Pressure needed for the target lattice parameter c of Li2MgSb2O7 (I4/mmm)

At which pressure does the lattice parameter c of Li2MgSb2O7 (I4/mmm) come to 16.82 Å, within 0.08 Å? We answer this with PBE calculations in VASP. Runs are possible only at 0, 3, 6, 9 and 12 GPa.

The first result, at 6 GPa, is 17.71 Å. The value so far is too high. Since pressure usually shortens the lattice parameters, the next run used 9 GPa, which gave 17.31 Å. A straight line through the last two results meets the target at about 12.7 GPa, so we run at the nearest available setting, 12 GPa, and get 16.85 Å. The result meets the target of 16.82 Å within tolerance, and the search is complete.